We look for the shear strain between [100] and [010] at which AlGaIn2As4 (Cm) has a minimum direct gap of 0.431 eV. A result within 0.005 eV of this counts as a match. All runs use GLLB-SC in GPAW 26.7.0. Before these calculations, the crystal structures had been relaxed with PBE. We cannot choose any setting we like here. The only ones we can run are 0, +1.5, +3 and +4.5 %.

As a starting point we choose +1.5 %, and the calculation gives 0.471 eV.

This is too high. From one run alone we cannot tell which way to move, so a second run is made at +4.5 %. It gives 0.381 eV.

A straight line through the last two runs reaches the target at about +2.8 %. The nearest setting available is +3 %, and it gives 0.429 eV.

This is close enough to the target of 0.431 eV, so the search ends after three runs.